The goal was to identify which of 11 crystals that contain lithium has a density of states near the Fermi level of 1.09 states/eV per atom to within 0.02 states/eV per atom. For this purpose, the density of states near the Fermi level was calculated with PBE+D4 in CP2K 2026.2, one candidate after another.

Values of the volume per atom for all candidates are available from earlier calculations and are listed below.

| candidate | structure | volume per atom (Å³) |
|---|---|---|
| LiAgH3 | R3c | 9.280 |
| Li2Zn | R3m | 16.153 |
| LiHgB2C2 | P-3m1 | 10.398 |
| LiAl | Fd-3m | 15.559 |
| LiMgBi | P4/nmm | 23.358 |
| Li2CuAs | Heusler | 13.065 |
| KLiBr3 | R-3c | 28.024 |
| LiAgCl3 | R3c | 20.868 |
| CaLiAlAs2 | Pmmm | 25.887 |
| LiGaSeS | P3m1 | 21.112 |
| Li2AuP | P6_3/mmc | 14.938 |

Since earlier results for crystals that contain lithium show that a higher density of states near the Fermi level is mostly found where the volume per atom is larger, the search was directed accordingly.

For the first candidate, Li2CuAs, we obtain a density of states near the Fermi level of 0.30 states/eV per atom. This is below the target, so we turned to a crystal with a larger volume per atom, namely CaLiAlAs2 (25.887 Å³), which gives 0.45 states/eV per atom. The value falls short of the target, and we therefore selected KLiBr3, whose volume per atom of 28.024 Å³ is larger. Its calculation gives 1.09 states/eV per atom. Its value matches the target of 1.09 states/eV per atom within the tolerance, so this is the crystal that was sought.